The task is to find which of 13 crystals that contain oxygen has a mean nearest-neighbour distance of 2.146 Å, within 0.010 Å. The mean nearest-neighbour distance is calculated for one candidate at a time with PBE in CP2K. Known values of the mean atomic mass are available for all candidates and are given in the following table.

```
candidate,mean atomic mass (u)
NaTaO3 (P4/mbm),50
TiTaPb2O6 (Pmm2),74
Nb2O5 (C2/m),38
Ga3ClO4 (P4/mmm),39
La3NbO7 (Cmmm),57
Li6WSiO8 (Pm),24
Sr2HfSnO6 (I4/m),57
HfCrNO (R3m),65
LiBiO2 (R-3m),62
CrMoO6 (P4/mmm),30
In2MoO6 (P4_2/mnm),47
HfWO5 (Pm),63
La2YScO6 (P2_1/c),51
```

Within crystals that contain oxygen, earlier results associate a higher mean atomic mass mostly with a larger mean nearest-neighbour distance, which guides the choice.

1. The search begins with HfWO5, which gives 1.889 Å.
2. As the result lies below the target, TiTaPb2O6 is chosen next for its higher mean atomic mass of 74 u. It yields 2.147 Å.

With this result the target of 2.146 Å is met within the tolerance, and the search among the crystals ends here.